Calculations with GLLB-SC in GPAW are made one candidate at a time to find which of 11 crystals that contain phosphorus has a minimum direct gap of 2.97 eV, within 0.20 eV. All structures were relaxed with PBE before these calculations. The table below gives the known mean atomic mass of each candidate.

\begin{tabular}{lr}
\hline
candidate & mean atomic mass (u) \\
\hline
AlInP2 (P3m1) & 51 \\
Zn3P2O8 (C2/c) & 30 \\
NaSrP (P-62m) & 47 \\
Al4AsP3 (Amm2) & 34 \\
Al4SbAsP2 (Cm) & 46 \\
Al3Ga3AsP5 (P1) & 43 \\
GaPO4 (I-4) & 27 \\
Bi4PClO4 (C2/m) & 97 \\
AlGaInP3 (Imm2) & 51 \\
AuSn2PO6 (Pmm2) & 56 \\
BaSrMg4P4 (P-3m1) & 45 \\
\hline
\end{tabular}

As a guide, earlier data on crystals that contain phosphorus show that the minimum direct gap is mostly smaller for those whose mean atomic mass is higher.

Candidate 1 is Zn3P2O8, and the result is 6.28 eV.

Since the value exceeds the target, a crystal with a higher mean atomic mass is chosen next. This is AuSn2PO6, at 56 u, which gives 1.55 eV.

From a straight line through the last two results, the target corresponds to a mean atomic mass of about 48 u. The nearest candidate left is NaSrP, with 47 u. It gives 3.06 eV.

The result agrees with the target of 2.97 eV within the tolerance. The search ends with this crystal.